### Selecting among films with (100) faces by their ionisation energies

I ask which of 10 films with (100) faces has an ionisation energy of 5.482 eV, within 0.200 eV, and calculate the ionisation energy one candidate at a time with HSE06@PBE in GPAW. Before these calculations, I relaxed the crystal structures with a different method, PBE.

The band gap of each candidate is known from earlier calculations and is listed in the table below.

| candidate | crystal structure | film | band gap (eV) |
|---|---|---|---|
| PbSbBrO2(100) | I4mm | 7.9 Å | 2.879 |
| Al6Sb2AsP3(100) | C2 | 12.3 Å | 1.510 |
| Cd2SnF6(100) | I4/mmm | 7.9 Å | 2.543 |
| CO2(100) | P4_12_12 | 4.1 Å | 6.926 |
| BaSrF4(100) | Pmn2_1 | 8.0 Å | 7.874 |
| Si3Ge2(100) | C2/m | 17.1 Å, H-capped | 1.454 |
| GeSnO4(100) | Cmmm | 9.8 Å | 1.946 |
| AlIn4P5(100) | I-4 | 18.5 Å | 1.631 |
| SnCO4(100) | I-4 | 9.7 Å | 3.736 |
| Al3Ga2As3P2(100) | Imm2 | 4.0 Å | 2.610 |

I guide the selection by a trend seen in earlier results for films with (100) faces: a larger band gap mostly comes with a higher ionisation energy. Si3Ge2(100) is calculated first and gives 4.884 eV. Since the value is too low, the next candidate should have a larger band gap. I take GeSnO4(100) (1.946 eV), which yields 9.113 eV. Drawing a straight line through the two most recent results, I place the target at a band gap of about 1.524 eV. Among those left, Al6Sb2AsP3(100) (1.510 eV) lies nearest and gives 5.598 eV. The value agrees with 5.482 eV within the tolerance, so this crystal is the answer to the search.